### Finding the biaxial strain in the plane normal to [111] that gives Pt (fcc) the wanted shortest interatomic distance

The aim here is to find the biaxial strain in the plane normal to [111] at which Pt (fcc) has a shortest interatomic distance of 2.740 Å, within 0.003 Å. The calculations use r2SCAN in the unnamed plane-wave code. We only have calculations at -2.08, -1.67, -0.83 and 0 %, so those are the settings to choose from.

We start at -0.83 %, which gives 2.764 Å.

The value so far is too high. Since stretching a crystal usually moves its atoms apart, the next setting to try is -1.67 %, which gives 2.741 Å. This lands within the tolerance around the target of 2.740 Å, so no further runs are needed.